## Ta2O5 (I4/mmm): tuning the band gap through the pressure

The question is this. At which pressure does the band gap of Ta2O5 (I4/mmm) reach 1.86 eV, within 0.01 eV? Calculations with PBEsol in Quantum ESPRESSO 7.5 will answer it. Only the settings 0, 2.5, 5 and 10 GPa can be computed. Values between them are not available.

A first calculation at 0 GPa yields 1.66 eV.

The value from the first run is too low. That run used the outermost setting, so nothing lies further in that direction. We therefore turn to 2.5 GPa, and obtain 1.71 eV.

A linear estimate from the last two results points to about 10.0 GPa. We take the closest setting, 10 GPa, and obtain 1.87 eV.

The target of 1.86 eV is thus met. The search required three runs.